The effective hole mass of crystals that contain magnesium: a search for a set value

The task is to find a crystal with an effective hole mass of 1.821 mₑ, within 0.070 mₑ. There are 13 crystals that contain magnesium to choose from. We calculate them one by one with PBE in CP2K. Earlier calculations give the band gap of each candidate. The table below lists them.

```
candidate              structure  band gap (eV)
MgCd5Te5Se                    Cm           0.76
SrMgZnN2                    P2/m           0.96
MgZn2Cd3O6                    C2           0.30
MgPbO2                    P4/nmm           1.69
Mg4HfGeO8                   P3m1           3.32
MgHfAl2O6                    R32           3.84
MgTlH3          cubic perovskite           1.14
MgTiO3                       R3c           3.43
MgSn2Pb2Te2Se3                Cm           0.40
SrMg2N2                    P-3m1           1.67
MgZn2Se3                    P3m1           1.37
MgCd2SnSe4                  Pmm2           0.98
MgSnO3                       R-3           2.29
```

Earlier results for crystals that contain magnesium show a pattern. Those with a larger band gap mostly have a larger effective hole mass. We use this to choose the next candidate.

We start with MgZn2Cd3O6. The result is 0.220 mₑ. The result is too low. A crystal with a larger band gap should help. We choose MgSnO3, at 2.29 eV, and get 2.019 mₑ. Linear estimate puts the band gap at about 2.07 eV, so MgPbO2 (1.69 eV) is next. It gives 0.761 mₑ. No crystal was found. The wanted band gap lies between 1.69 eV and 2.29 eV, judging by the results and the rule that guided the search. The untried candidates all fall outside this range. The closest was MgSnO3, with 2.019 mₑ.